The density of CaTi4Cu3O12 (Im-3) as a function of biaxial strain in the (001) plane

We searched for the biaxial strain in the (001) plane that brings the density of CaTi4Cu3O12 (Im-3) to 4.864 g/cm³ within 0.008 g/cm³, calculating each setting with PBE in VASP. The available runs are restricted to -0.75, 0, +0.75 and +1.5 %, and intermediate settings were not computed.

Starting at 0 %, we obtain 4.912 g/cm³. The value so far is too high, and since stretching a crystal usually lowers its density, the next run moved to +1.5 %, which gave 4.813 g/cm³. The last two runs, joined by a straight line, suggest roughly +0.73 %, and the nearest setting we could use, +0.75 %, yields 4.862 g/cm³. That is close enough to the target, 4.864 g/cm³, and the search stops here after three runs.